### The band gap on the k-point mesh of crystals that contain magnesium: a screening for a specified value

From a set of 11 crystals that contain magnesium, a crystal with a band gap on the k-point mesh of 2.53 eV, within 0.10 eV, is to be found. For this, PBE+U calculations in VASP 6.6.1 are carried out on one candidate after another. Zero stands for any gap under 0.1 eV. The formation energy of each candidate is known from earlier calculations and is listed below.

| candidate | structure | formation energy (eV/atom) |
|---|---|---|
| MgCoAgF6 | P-31c | −2.473 |
| Gd4MgPt | F-43m | −0.462 |
| GdMg16Al12 | R3m | −0.067 |
| NaMgCoF6 | C2 | −2.938 |
| Rb3MgNi2F9 | P6_3/mmc | −2.944 |
| MgVB2O6 | P-1 | −2.794 |
| Gd3MgNi14 | R3m | −0.319 |
| CaMg2Fe2O5 | Cm | −2.455 |
| Mg2Cr3O8 | P6_3mc | −2.377 |
| Mg5ZrCr4O15 | Pmm2 | −2.402 |
| MgCo2O4 | spinel | −1.872 |

Earlier results for crystals that contain magnesium show that those with a higher formation energy mostly have a smaller band gap on the k-point mesh. This guides the choice of candidates.

The first candidate is MgVB2O6, with a calculated band gap on the k-point mesh of 1.71 eV.

Because the result lies below the target, the choice falls on a crystal with a lower formation energy, namely Rb3MgNi2F9 (−2.944 eV/atom). The calculated value is 5.77 eV.

This is above the target, so a crystal with a higher formation energy is taken next. The choice is NaMgCoF6, whose formation energy is −2.938 eV/atom, and it gives 1.99 eV.

The search was closed after three runs. The range in which the sought formation energy should lie, −2.944 eV/atom to −2.938 eV/atom, was inferred from the accumulated results and the guiding rule. No untried candidate falls within it. The closest result was 1.99 eV, obtained for NaMgCoF6.